Picking one of the crystals of three elements by its volume per atom

The question was which of 11 crystals of three elements had a volume per atom of 13.939 Å³, within 0.800 Å³. We calculated the volume per atom one candidate at a time, with WC in SIESTA. For each candidate, the mean atomic mass was known in advance. The table gives it.

```
candidate                  mean atomic mass (u)
Mg3HgTe4 (P-43m)                             98
In5AsP4 (I-4m2)                              77
Ba3AgN (P6_3/mmc)                           107
HfSiO4 (I4_1/amd)                            45
CaHgO2 (R-3m)                                68
ZrHfSe4 (Pc)                                 98
Ta5WC6 (Cmmm)                                97
LiYF4 (I4_1/a)                               29
PbTiO3 (cubic perovskite)                    61
Sn3Te2S (P-3m1)                             107
BaTiSe3 (P4mm)                               84
```

We relied on a trend seen in crystals of three elements. Where the mean atomic mass was higher, the volume per atom was mostly larger too. The next candidate was picked on that basis.

First came Ba3AgN. Its volume per atom was 31.783 Å³. That was too high. So a crystal with a lower mean atomic mass came next: HfSiO4, with 45 u. It gave 10.713 Å³. The linear estimate gave a mean atomic mass of about 54 u. PbTiO3, at 61 u, was the nearest candidate left. Its result was 12.156 Å³. We drew a straight line through the last two results. It reached the target at a mean atomic mass of about 81 u. The closest remaining candidate was BaTiSe3 (84 u). It gave 25.147 Å³. A straight line through the last two results put the target at a mean atomic mass of about 64 u. Of the crystals left, CaHgO2 came nearest, with 68 u. It gave 16.861 Å³. The search ended without a match. The results so far and the search rule put the wanted mean atomic mass between 61 u and 68 u. No untried candidate lay in that range. The closest result was that of PbTiO3, at 12.156 Å³.